Among 9 crystals of space group Pmmm, the search looks for one with a maximum zone-centre phonon frequency without LO shift of 194.4 cm⁻¹ (within 4.0 cm⁻¹). Each candidate is calculated separately with EAM in LAMMPS.

The search uses the mean atomic mass of each candidate, already known and given in this table.

```
candidate	mean atomic mass (u)
NiAgW2	133.6
TaCuAgPt	136.9
Fe5Ni4Pt	70.9
Fe2CoPd	69.3
NiAg2Pd	95.2
Fe2Co3Au3	109.9
FeCoPd2	81.9
CoNi2Pt	92.8
Fe2CoNi	57.3
```

Within crystals of space group Pmmm, previous results show an opposite trend between the two properties: as the mean atomic mass increases, the maximum zone-centre phonon frequency without LO shift mostly decreases. The next candidate is chosen with this in mind. First, Fe2CoPd is calculated. Its maximum zone-centre phonon frequency without LO shift is 268.6 cm⁻¹. The last result is too high, so a crystal with a higher mean atomic mass is next: NiAgW2, whose mean atomic mass is 133.6 u. It gives 195.1 cm⁻¹. The target is met by NiAgW2, with a result of 195.1 cm⁻¹. This took two runs.